This search covers 12 crystals of four elements. The goal is a mean nearest-neighbour distance of 2.48 Å within 0.03 Å, and candidates are calculated one after another using PBEsol+U in VASP.

For each candidate the mean atomic mass is known in advance. The values are as follows.

\begin{tabular}{lrr}
\hline
candidate & structure & mean atomic mass (u) \\
\hline
CaLa2CrO6 & R-3 & 46.59 \\
BaTiAl2O6 & R32 & 33.52 \\
Ba2TiSnO6 & Fm-3m & 53.72 \\
Zn2SiGeP4 & I-4 & 44.42 \\
Zn2GaPN4 & I-4 & 35.94 \\
ZnSiSbAs & I2\_12\_12\_1 & 72.54 \\
AlGaCu2Se4 & I-4 & 67.46 \\
ZnCd2Br4F2 & I4/mmm & 71.98 \\
Zn4CdSe4S & Imm2 & 72.19 \\
HfZnCu2S4 & I-42m & 62.40 \\
MgMnTeSe & Pmm2 & 71.45 \\
LiCrAsI & P3m1 & 65.19 \\
\hline
\end{tabular}

In earlier results for crystals of four elements, candidates with a higher mean atomic mass mostly showed a larger mean nearest-neighbour distance. That trend guides the selection here.

Starting with Zn4CdSe4S, we obtain 2.40 Å.

That is below the target, so the next candidate should have a higher mean atomic mass: ZnSiSbAs, whose mean atomic mass is 72.54 u. It gives 2.46 Å.

This crystal falls within the tolerance of the target, so the search ends with it.